Which of the crystals that contain tellurium has the wanted maximum atomic spin moment

Goal: among 10 crystals that contain tellurium, find one whose maximum atomic spin moment is 0.8 μB within 0.1 μB. Calculations use RPBE in GPAW, one crystal at a time. The structures were relaxed beforehand with PBEsol.

Here is the density of states near the Fermi level of each candidate, taken from earlier calculations.

\begin{tabular}{lrr}
\hline
candidate & structure & DOS within 0.2 eV of the Fermi level (states/eV per atom) \\
\hline
Sr2TiVTe6 & P-3m1 & 0.8 \\
Co3Sn2TeSe & R3m & 0.6 \\
VCuTeSe & Pmm2 & 0.4 \\
CeTe & rock salt & 3.9 \\
MnCu2SnTe4 & I-42m & 0.3 \\
CrFeTe2 & P-3m1 & 0.4 \\
Sr2TiMnTe6 & P-3m1 & 0.6 \\
VAgTe2 & R-3m & 0.9 \\
LiFeAgTe2 & C2/m & 0.7 \\
Sr2TiCrTe6 & P-3m1 & 0.6 \\
\hline
\end{tabular}

Earlier results for crystals that contain tellurium show that a higher density of states near the Fermi level mostly goes with a smaller maximum atomic spin moment. This guides the choice. The first candidate is CrFeTe2. Its maximum atomic spin moment comes out as 2.9 μB. This is too high, so we pick a crystal with a higher density of states near the Fermi level: CeTe, at 3.9 states/eV per atom. It gives 0.8 μB. That matches 0.8 μB. The search ends after two runs.